Our aim is to find the biaxial strain in the (001) plane at which Si4GeSn3 (Cm) has a mean nearest-neighbour distance of 2.41 Å, within 0.01 Å. To this end we carry out a series of LDA calculations in CP2K 2026.2. We should keep in mind that runs are possible only at -4.5, -3, -1.5 and 0 %.

At 0 %, the first calculation gives a value of 2.46 Å.
To correct a value that is too high, we use the fact that stretching a crystal usually moves its atoms apart. It points to -1.5 % as the next setting, for which we find 2.45 Å.
That step moved the right way yet fell short, so the next run is at -3 %, further along, and it yields 2.43 Å.
By a linear estimate from the last two runs, the target should lie at about -4.5 %. The run at -4.5 %, the nearest setting available, gives 2.41 Å.
This meets the target of 2.41 Å within the tolerance, which brings the search to an end.